The question here is which of 12 crystals of space group P2/m that contain selenium has a formation energy of -0.5328 eV/atom, to within 0.0200 eV/atom. We calculate the formation energy for one candidate at a time with rVV10 in VASP.

Below, each candidate is listed with its known mean atomic mass.

| candidate | mean atomic mass (u) |
|---|---|
| Zr2MoSnSe8 | 85.7 |
| PtMoSe4 | 101.2 |
| IrMoSe4 | 100.7 |
| TiGeSe4 | 72.7 |
| TiPtSe4 | 93.1 |
| NbPtSe4 | 100.6 |
| PtWSe4 | 115.8 |
| Ge2Sn4Te3Se3 | 103.3 |
| TiPt3Se4S4 | 89.8 |
| TaPtSe4 | 115.3 |
| TiMoSe4 | 76.6 |
| Pt3PbSe4S4 | 103.0 |

The choice is guided by earlier results for crystals of space group P2/m that contain selenium, in which candidates with a higher mean atomic mass mostly have a higher formation energy.

The first candidate is Ge2Sn4Te3Se3, and its formation energy comes out as -0.2923 eV/atom.

The result is too high. Choosing a lower mean atomic mass, we take Zr2MoSnSe8, whose mean atomic mass is 85.7 u, and get -0.7815 eV/atom.

From a straight line through the last two results, the mean atomic mass we want is about 94.6 u. The nearest remaining candidate is TiPtSe4 (93.1 u), giving -0.6404 eV/atom.

The last two results, taken on a straight line, reach the target at a mean atomic mass of approximately 98.7 u. The candidate closest to this value is NbPtSe4 (100.6 u), for which the result is -0.4402 eV/atom.

Across four runs, nothing turned up. The results and the search rule together point to a mean atomic mass somewhere between 93.1 u and 100.6 u, and no remaining candidate has a value there. Of those calculated, NbPtSe4 came closest, with -0.4402 eV/atom.